### The density of crystals of space group Immm that contain tellurium and the search for a given value

Using PBE in VASP, I calculated the density for one candidate at a time, to find which of 13 crystals of space group Immm that contain tellurium reaches 3.86 g/cm³ within 0.30 g/cm³. The table below lists the mean atomic mass of each candidate, which was known beforehand:

| candidate | mean atomic mass (u) |
|---|---|
| InSbTe3 | 124 |
| Sn2As2Te | 103 |
| Sn2TeO3 | 69 |
| SnTe3 | 125 |
| WTe | 156 |
| Ti2SnTe2 | 94 |
| OsTe | 159 |
| Si3Sb2Te | 76 |
| ScInTeSe | 92 |
| MgB2Te4 | 79 |
| Be3Te2Se | 60 |
| SnTe | 123 |
| MgCd2Te3 | 105 |

To choose the next candidate, I relied on earlier results for crystals of space group Immm that contain tellurium: those with a higher mean atomic mass mostly show a higher density.

For SnTe, the first candidate, the result was 6.21 g/cm³. As the value was too high, I moved to Ti2SnTe2, whose mean atomic mass of 94 u is lower. It gave 6.78 g/cm³. Against the rule of thumb, Ti2SnTe2 took the value away from the target, which shows that the mean atomic mass is not all that counts. The search continued from there. To bring the value down, the next crystal needed a lower mean atomic mass. I took Be3Te2Se, with 60 u, and the result was 3.78 g/cm³. This is the crystal sought. The search took three runs in total.